Which of 13 crystals of two elements has a density of 7.48 g/cm³, within 0.40 g/cm³? We calculate the density for one candidate at a time with MEAM in LAMMPS 22 Jul 2025.

The following table gives the mean atomic mass of the candidates, known before the search.

```
candidate,mean atomic mass (u)
Fe4Co (I4/mmm),56.5
Ni3Pd (Cu3Au type),70.6
Si7C (P3m1),26.1
CuPt (P4/mmm),129.3
LiMg2 (P-3m1),18.5
Fe9Co7 (Pm-3m),57.2
Mg5Al3 (Amm2),25.3
CoCu (P4/nmm),61.2
Si5C (I-4m2),25.4
MnFe2 (Cmmm),55.5
MnNi (P4/mmm),56.8
Cu4Pt (R-3m),89.9
Fe3Co (P4/mmm),56.6
```

The choice follows a trend in earlier results for crystals of two elements: where the mean atomic mass is higher, the density is mostly higher as well.

First, we calculate Cu4Pt and obtain 11.70 g/cm³.

Too high, so we turn to CoCu, whose mean atomic mass of 61.2 u is lower. It gives 8.78 g/cm³.

From a straight line through the two latest points, the target lies at a mean atomic mass of about 48.4 u. Among the rest, MnFe2 with 55.5 u is closest. It returns 7.74 g/cm³.

This meets the target of 7.48 g/cm³, and the search stops after three runs.